Calculations with MACE-MPA-0+D3(BJ) in MACE are made for one candidate at a time, to find which of 10 crystals of four elements has a maximum zone-centre phonon frequency without LO shift of 334.99 cm⁻¹ within 20.00 cm⁻¹. The bulk modulus of each candidate is known from earlier calculations and is listed below.

```
candidate    structure  bulk modulus (GPa)
Y2Sc3AlN6           Cm              163.64
Ba2YTaO6        P4/mmm              136.96
MgZnCdTe3         P3m1               44.39
AlGaIn3As5         R3m               61.42
W2Mo2TeSe7          Pm               54.94
ZnSnAsP     I2_12_12_1               74.17
ScAlGa2N4        P-42m              168.94
SrTi2PbO6        Fm-3m              182.08
HfZnAl2N4           Pm              173.04
LuScTa2O8           P2              153.94
```

Earlier results for crystals of four elements show that a higher bulk modulus mostly goes with a higher maximum zone-centre phonon frequency without LO shift. This is used to guide the choice.

A maximum zone-centre phonon frequency without LO shift of 810.18 cm⁻¹ is obtained for the first candidate, LuScTa2O8.

The value lies above the target. The next candidate, W2Mo2TeSe7, has a lower bulk modulus (54.94 GPa) and yields 311.64 cm⁻¹.

A straight line through the last two results places the target at a bulk modulus of about 59.58 GPa. Of the remaining candidates, AlGaIn3As5 comes nearest (61.42 GPa) and gives 346.81 cm⁻¹.

The crystal sought is thus found after three runs.